Calculations with LDA in VASP 6.6.1 were run on one candidate at a time to find which of 13 crystals that contain gallium had a bulk modulus of 125 GPa, within 5 GPa. The following values of formation energy, one per candidate, came from earlier calculations.

| candidate | structure | formation energy (eV/atom) |
|---|---|---|
| GaAlN2 | P3m1 | -1.2704 |
| ScGaIn2O6 | R3 | -2.4743 |
| Ga2InAs2P | P3m1 | -0.2636 |
| Ga2In2SbAs3 | Amm2 | -0.1808 |
| Ga2In2SbP3 | Cmm2 | -0.1912 |
| GaInSbAs | P3m1 | -0.1579 |
| GaP | wurtzite | -0.4079 |
| AlGaIn4As6 | P3m1 | -0.2433 |
| Ga3Sb2As | I-4m2 | -0.1580 |
| AlGa3P2N2 | Cmm2 | -0.4965 |
| Al2Ga2InP5 | Imm2 | -0.4362 |
| AlGaIn2SbAs3 | Pmm2 | -0.2275 |
| Ga3SbP2 | P3m1 | -0.2413 |

Candidates were picked using a trend seen in earlier results for crystals that contain gallium, where those with a higher formation energy mostly showed a lower bulk modulus.

The first candidate was Ga2In2SbAs3, with a bulk modulus of 61 GPa. Since the last result fell short of the target, GaAlN2 was tried next, as its formation energy of -1.2704 eV/atom was lower. It gave 207 GPa. The last two results, joined by a straight line, suggested a formation energy of about -0.6584 eV/atom. The next run was therefore for AlGa3P2N2, at -0.4965 eV/atom, and gave 127 GPa. This crystal was within the tolerance of the target, and the search ended after three runs.